The task is to find the biaxial strain in the (001) plane at which the density of Cs2AlGaS4 (C2) reaches 3.159 g/cm³, within 0.010 g/cm³, using PET-OMat-S calculations in UPET. The available settings were limited to -2.4, -1.2, 0, +1.2 and +2.4 %.

A first run is made at 0 % and gives 3.107 g/cm³.

With the value too low, the choice of the next setting follows from the fact that stretching a crystal usually lowers its density. It is -2.4 %, with a result of 3.225 g/cm³.

A straight line through the last two runs reaches the target at about -1.1 %. The nearest available setting is -1.2 %, which gives 3.164 g/cm³.

This is within the tolerance, and the search ends after three runs.

Below, the runs are collected in the order in which they were performed.

<table>
<tr><th>strain (%)</th><th>density (g/cm³)</th></tr>
<tr><td>0</td><td>3.107</td></tr>
<tr><td>-2.4</td><td>3.225</td></tr>
<tr><td>-1.2</td><td>3.164</td></tr>
</table>